At which biaxial strain in the (001) plane does the volume per atom of Sn (diamond) reach 35.69 Å³, within 0.04 Å³? Answered by PBE+D3(BJ) calculations in CP2K. Settings other than -1, -0.5, 0, +0.5 and +1 % cannot be run.

The first setting, 0 %, gives 35.87 Å³.
So far the value is too high. It is known that stretching a crystal usually gives it more volume, so the next run uses −0.5 % and gives 35.68 Å³.
This is within tolerance, and the search ends after two runs.